# Finding the biaxial strain in the (001) plane that gives CoNi2Pd3 (Amm2) a target mean nearest-neighbour distance

Task: find the biaxial strain in the (001) plane at which the mean nearest-neighbour distance of CoNi2Pd3 (Amm2) reaches 2.567 Å, within 0.002 Å. Each run calculates the mean nearest-neighbour distance with EAM in LAMMPS. Runs are possible only at 0, +1, +2 and +3 %.

The first run, at 0 %, gives 2.597 Å.

Result of the first run, at the edge of the range: too high. The search therefore moves to the only side left and runs +1 %, obtaining 2.584 Å.

Drawing a straight line through the last two runs puts the target at about +2.3 %. The run at +2 %, nearest to it, gives 2.572 Å.

Since the last step fell short, the next run goes on to +3 % and gives 2.561 Å.

Neither of the neighbouring settings +2 % and +3 % gives a result within the tolerance, although 2.567 Å lies between their results. The nearer result is that of +2 %, 2.572 Å. The target would be reached at about +2.5 % on a straight line between them.

The table below lists all runs described above, in the order in which they were made.

```
strain (%)  mean nearest-neighbour distance (Å)
0                                         2.597
1                                         2.584
2                                         2.572
3                                         2.561
```